### On the biaxial strain in the (001) plane at which Ni2PdPtGe4 (Pm) attains a set strain normal to the plane

For Ni2PdPtGe4 (Pm), the biaxial strain in the (001) plane is varied until the strain normal to the plane equals 1.42 % within 0.30 %. All runs use PBEsol in VASP 6.6.1. Runs can be performed at the following settings only: -2.4, -1.2, +1.2 and +2.4 %.

At +2.4 %, the first result is −2.49 %. So far the result is too low. It is known that a crystal that is stretched in a plane usually gets thinner across it. The next setting was therefore +1.2 %, which gave −1.26 %. A straight line through the two latest results meets the target at about −1.4 %. The setting −1.2 % is taken as nearest and gives 1.34 %. The target of 1.42 % is met within the tolerance. The search is complete after three runs.